Screening crystals that contain lanthanum for a target longitudinal speed of sound

Using UPET with PET-OMAD-S, 8 crystals that contain lanthanum are screened one at a time for a longitudinal speed of sound of 4.50 km/s, within 0.07 km/s.

The mean atomic mass of every candidate is already known and is listed below.

```
candidate   structure  mean atomic mass (u)
LaPd2Pb        P4/mmm                   140
LaSnPb2        P4/mmm                   168
La2ZnNiS6         R-3                    59
La3Ge2N3O4       Immm                    56
Ca2LaPC          P4mm                    52
La2Hg3Pt3        Amm2                   183
LaSi             Pnma                    83
La2SeO2         P-3m1                    78
```

Within crystals that contain lanthanum, the mean atomic mass and the longitudinal speed of sound have tended to move in opposite directions: those with a higher mean atomic mass mostly have a lower longitudinal speed of sound. This informs the choice. The first candidate is LaSnPb2, and its longitudinal speed of sound comes out as 2.54 km/s. Next, LaSi, picked for its lower mean atomic mass of 83 u because the last value was too low. It returns 4.41 km/s. A straight line through the last two results puts the target at a mean atomic mass of about 79 u. Of the remaining candidates, La2SeO2 comes nearest (78 u), and it gives 4.41 km/s. Too low. Moving to a lower mean atomic mass, the next candidate is La2ZnNiS6 (59 u), which gives 4.49 km/s. Target of 4.50 km/s met. This crystal is the one the search was after.